**Band gap of In2SeS (single layer) as a function of biaxial strain in its plane**

At which biaxial strain in its plane does the band gap of In2SeS (single layer) reach 1.84 eV, within 0.03 eV? r2SCAN calculations in VASP are used to find out. The accessible settings are limited to -1.2, 0, +1.2 and +2.4 %.

The first run, at -1.2 %, gives 2.28 eV. Since the first run, at the extreme setting, came out too high, the search can only move in one direction. +1.2 % comes next and gives 1.84 eV. This is within the tolerance, so the search ends after two runs.